We seek, among 14 crystals of space group R3m, a crystal whose Debye temperature is 193.6 K, to within 20.0 K. Candidates are calculated one after another with PET-MAD-S 1.6 in UPET.

We know the mean atomic mass of all candidates beforehand. It is given in the table.

| candidate | mean atomic mass (u) |
|---|---|
| Au4PbP10 | 86.99 |
| Si4PbC5 | 37.96 |
| In5As4P | 90.48 |
| YAlGa2N4 | 38.92 |
| NaLaTeSe | 92.12 |
| VInC2 | 47.45 |
| Al5B2As5P2 | 42.36 |
| In4SbAs2P | 95.23 |
| In5Sb3As2 | 108.92 |
| TiTaNb2N4 | 58.83 |
| Si7Ge3C4 | 33.04 |
| AlInB2As4 | 57.89 |
| TiMoN2 | 42.96 |
| Ca2AuN | 72.78 |

Among crystals of space group R3m, a higher mean atomic mass has in earlier results mostly gone together with a lower Debye temperature. The search draws on this tendency. A first calculation for Si7Ge3C4 gives a Debye temperature of 606.7 K. The value lies above the target. A higher mean atomic mass is called for, and In4SbAs2P, at 95.23 u, gives 230.2 K. A linear estimate gives a mean atomic mass of about 101.28 u for the target. Of the candidates left, In5Sb3As2 lies closest, at 108.92 u. It gives 203.7 K. The tolerance is satisfied. The search ends with this crystal.